The biaxial strain in the (100) plane at which the band gap of AlB5N6 (Cm) attains 3.0 eV, to within 0.1 eV, is to be determined. For this purpose, calculations are carried out with GFN1-xTB using tblite 0.8.0. The settings open to calculation are restricted to -3.6, -2.4, -1.2 and 0 %.

A first calculation is made at 0 %, giving 3.5 eV. A value that is too high was obtained in the first run, which used the end point of the range of settings. The remaining settings all lie on one side of it, and -2.4 % is taken next. It gives 3.2 eV.

From a straight line through the two most recent results, the target is expected at about -4.0 %. At -3.6 %, the closest setting available, 3.0 eV is obtained. The deviation from the target of 3.0 eV is within the tolerance, so the search stops here, after three runs in all.